We have 10 crystals of space group P4mm and want the one whose band gap is 2.11 eV, give or take 0.10 eV. Each candidate is calculated separately with mBJ in VASP. Before these calculations, the structures had been relaxed with a different method, PBEsol.

The mean atomic mass is already known for every candidate, as listed below.

| candidate | mean atomic mass (u) |
|---|---|
| NaTi2BiO6 | 42.4 |
| TiGeO3 | 33.7 |
| ZrSnPb2O6 | 72.0 |
| TiPbSeO2 | 73.2 |
| Mg2ZnCdSe4 | 67.8 |
| BaTiO3 | 46.6 |
| NaLiBi2Se4 | 95.5 |
| TiPbTeO2 | 82.9 |
| GeSnO2 | 55.8 |
| TiPbSO2 | 63.8 |

Looking at earlier results for crystals of space group P4mm, the ones with a higher mean atomic mass mostly show a smaller band gap, so the mean atomic mass serves as a guide in the choice.

For TiPbSeO2, the first one tried, the band gap is 1.16 eV. Too low. A lower mean atomic mass should help, so GeSnO2 is next, with a mean atomic mass of 55.8 u, and it gives 0.81 eV. That goes against the rule of thumb: GeSnO2 is further from the target, so the mean atomic mass alone doesn't decide it. To bring the value up, the next candidate needs a lower mean atomic mass. That is TiGeO3, with 33.7 u, which gives 2.11 eV. So this crystal is the one, found after three runs.